The aim was to find the biaxial strain in the (0001) plane at which the volume per atom of Ti3Pt3SiGe2 (P3m1) reached 17.416 Å³, within 0.020 Å³. This was answered with PET-OMat-S calculations in UPET. Runs were possible only at the following settings: -1, -0.5, 0, +0.5 and +1 %.

A first run at -0.5 % gave 17.515 Å³.

The value so far was too high. Since stretching a crystal usually gives it more volume, the next run used -1 %, which gave 17.408 Å³.

The value lay within the tolerance, which ended the search.